**Which biaxial strain in the (010) plane gives NaFeF3 (Cmcm) the right volume per atom**

Here we're looking for the biaxial strain in the (010) plane that gives NaFeF3 (Cmcm) a volume per atom of 12.851 Å³, within 0.010 Å³. The calculations are done with MACE-MPA-0 in MACE 0.3.16. The runs are limited to 0, +0.5, +1 and +1.5 %, with nothing in between.

Our first run is at +1.5 %, and it comes out at 12.985 Å³. The value so far is too high, and we know that stretching a crystal usually gives it more volume. That points us to +0.5 %, which gives 12.853 Å³. So we're within the tolerance, and that ends the search.